Search among 12 crystals of four elements for a band gap of 3.219 eV, within 0.200 eV. Each band gap is calculated separately, with HSE06@PBE in GPAW. Structures: relaxed first with PBEsol, a separate method. Known beforehand: the mean atomic mass of every candidate.

```
candidate     structure  mean atomic mass (u)
Cs3Rb3Au2Ge8       Pmm2                 101.9
CsNaTa2O6          Amm2                  61.4
NbAg3Te2S2         Cmm2                  92.0
Lu2InSbO6            R3                  68.3
Zr2HfSnSe8          I-4                  92.6
Ba2NaClO6         Fm-3m                  42.9
KNa2SbS4          I-42m                  41.9
Na2Li2I2O        I4/mmm                  47.1
Li6NbAsO8            P2                  21.1
YGa2InO6             R3                  43.9
Ba2WMoO8            I-4                  56.9
MgCd5SeS5          P3m1                  68.8
```

For crystals of four elements, a higher mean atomic mass mostly goes with a smaller band gap. We use this to pick the next candidate.

Start with MgCd5SeS5. Result: 1.900 eV. The value falls short. The choice moves to a lower mean atomic mass: YGa2InO6, at 43.9 u. It gives 3.976 eV. A straight line through the last two results puts the target at a mean atomic mass of about 53.0 u. Of the candidates left, Ba2WMoO8 comes nearest, at 56.9 u. It gives 5.931 eV. The result for Ba2WMoO8 moved away from the target. This goes against the rule of thumb. So the mean atomic mass is not all that counts. The search goes on. Since the result is too high, the next candidate has a higher mean atomic mass. This is Lu2InSbO6, with 68.3 u. Its result: 3.324 eV. The result is within the tolerance. The search ends with this crystal.